Using HSEsol in VASP 6.6.1, we calculate the band gap of 13 crystals of two elements one by one until one reaches 2.278 eV within 0.300 eV. We take the crystal structures as relaxed with PBE and do not relax them again.

The following table lists the mean atomic mass, known beforehand for every candidate.

| candidate | structure | mean atomic mass (u) |
|---|---|---|
| FeS2 | Pa-3 | 39.99 |
| TiO2 | P3_221 | 26.62 |
| GeO2 | Fd-3m | 34.88 |
| GeO2 | I-4m2 | 34.88 |
| BaCl2 | fluorite | 69.41 |
| CO2 | P4_12_12 | 14.67 |
| SiO2 | P3_221 | 20.03 |
| Si7Ge5 | P3m1 | 46.65 |
| AlSb | rock salt | 74.37 |
| Si3Ge | P-4m2 | 39.22 |
| CrSi2 | P6_422 | 36.06 |
| HfO2 | Pbca | 70.16 |
| MgF2 | fluorite | 20.77 |

The search draws on earlier results for crystals of two elements, in which the band gap is mostly smaller where the mean atomic mass is higher.

The search starts with BaCl2 and yields 6.636 eV. Since the value lies above the target, we choose a higher mean atomic mass and calculate AlSb (74.37 u), which gives 0.000 eV. From a linear estimate, the target lies at a mean atomic mass of about 72.67 u. Among the candidates left, HfO2 is closest with 70.16 u, giving 5.825 eV. After three runs, the search ends without a match. The results so far and the search rule place the mean atomic mass of the wanted crystal between 70.16 u and 74.37 u, yet none of the untried candidates falls in that range. The closest result belongs to AlSb, at 0.000 eV.